Screening of crystals of three elements for a specified electronic permittivity

Which of 13 crystals of three elements comes to an electronic permittivity of 2.581, within 0.200, was determined through successive PBEsol calculations in VASP, one candidate per run. Earlier calculations give the minimum direct gap for each candidate, as shown below.

```
candidate	structure	minimum direct gap (eV)
K5ICl4	R-3m	3.5
Ca2TeSe	R3m	2.5
Al3PN2	Cmc2_1	2.5
MgTa2O6	P4_2/mnm	2.9
Ca2PbO4	I4/mmm	1.9
SrHfO3	I4/mcm	4.1
CsInO2	P6_3/mmc	2.1
KGaSe2	I-42d	1.7
YAlO3	cubic perovskite	3.4
BaNaF3	cubic perovskite	6.1
Ca5Se4S	Immm	2.2
CsInS2	I4/mcm	2.1
Al6AsP5	P3m1	2.1
```

Earlier results for crystals of three elements show that those with a larger minimum direct gap mostly have a lower electronic permittivity, and this trend guided the choice.

A calculation for SrHfO3, the first candidate, yields 4.444.

As the value is above the target, BaNaF3 is chosen next for its larger minimum direct gap of 6.1 eV, and it gives 2.513.

Its result meets the target of 2.581 within the tolerance, which identifies it as the crystal sought.